# Finding the pressure that gives Sc2SiGeO7 (Cm) its wanted minimum direct gap

This search asks at which pressure Sc2SiGeO7 (Cm) reaches a minimum direct gap of 4.86 eV, within 0.02 eV. ABINIT 10.8.3 with PBE supplies the values. Only the settings 0, 4, 8 and 12 GPa are available for a run, and the search stays within them.

Starting at 0 GPa, we find 4.54 eV. The search starts at the end of the available range, but the value there is too low. As a result, every remaining candidate lies on one side, and 8 GPa comes next. It yields 4.87 eV.

This meets the target of 4.86 eV within the tolerance, after two runs in total. Between the runs, the value would equal 4.86 eV exactly at about 7.76 GPa.